# Matching a wanted ionisation energy within films that contain arsenic

Candidates: 13 films that contain arsenic. Target ionisation energy: 4.88 eV, within 0.03 eV. Method: r2SCAN in GPAW 26.7.0, one candidate at a time. Known values of the band gap, from earlier calculations, are as follows:

<table>
<tr><th>candidate</th><th>crystal structure</th><th>film</th><th>band gap (eV)</th></tr>
<tr><td>Ga3AlAs4(11-20)</td><td>P3m1</td><td>8.0 Å</td><td>1.8</td></tr>
<tr><td>GaAs(001)</td><td>Pa-3</td><td>10.4 Å</td><td>0.9</td></tr>
<tr><td>Al2InSbAs2(100)</td><td>Imm2</td><td>10.5 Å</td><td>0.9</td></tr>
<tr><td>Al4Sb2AsP(010)</td><td>Cm</td><td>6.2 Å</td><td>0.4</td></tr>
<tr><td>In3As2P(100)</td><td>I-4m2</td><td>6.4 Å</td><td>0.7</td></tr>
<tr><td>In3SbAsP(100)</td><td>Imm2</td><td>6.5 Å</td><td>0.4</td></tr>
<tr><td>In3AsP2(11-20)</td><td>P3m1</td><td>4.2 Å</td><td>2.0</td></tr>
<tr><td>AlIn2As3(010)</td><td>Imm2</td><td>6.3 Å</td><td>0.8</td></tr>
<tr><td>PbSbAsO6(11-20)</td><td>P312</td><td>10.4 Å</td><td>3.1</td></tr>
<tr><td>B3SbAs2(010)</td><td>Imm2</td><td>10.5 Å</td><td>0.2</td></tr>
<tr><td>Ga2InAs3(010)</td><td>Imm2</td><td>18.7 Å</td><td>1.0</td></tr>
<tr><td>GaIn2SbAs2(010)</td><td>Cm</td><td>6.4 Å</td><td>0.6</td></tr>
<tr><td>Al2GaSb2As(010)</td><td>Imm2</td><td>19.1 Å</td><td>0.8</td></tr>
</table>

For films that contain arsenic, band gap and ionisation energy tend to rise together. Earlier results show a larger band gap mostly paired with a higher ionisation energy. This steers the choice.

1. GaAs(001) is calculated first. It gives 5.06 eV.
2. The result is too high. Next is In3As2P(100), with a smaller band gap (0.7 eV). It gives 5.19 eV.
3. The result for In3As2P(100) moved away from the target. This goes against the rule of thumb. The band gap alone does not decide the outcome. Since the value is above the target, I choose In3SbAsP(100), whose band gap is smaller at 0.4 eV. Its result is 4.88 eV.

This crystal meets the target of 4.88 eV. The search stops.